For CsCdF3 (cubic perovskite), the biaxial strain in the (001) plane that brings the density to 5.84 g/cm³ within 0.01 g/cm³ was sought through calculations with PET-OMAD-S+D3(BJ) in UPET 0.3.1. Runs are restricted to the settings -2.4, -1.6, -0.8 and 0 %.

A first run was made at 0 % and gave 5.77 g/cm³. The result up to this point was too low. This, together with the fact that stretching a crystal usually lowers its density, led to -1.6 % being calculated next, and 5.90 g/cm³ was obtained. A linear estimate from the last two runs places the target near -0.86 %. The run was made at -0.8 %, the closest setting available, and gave 5.84 g/cm³. This lies within the tolerance, and the search was ended after three runs.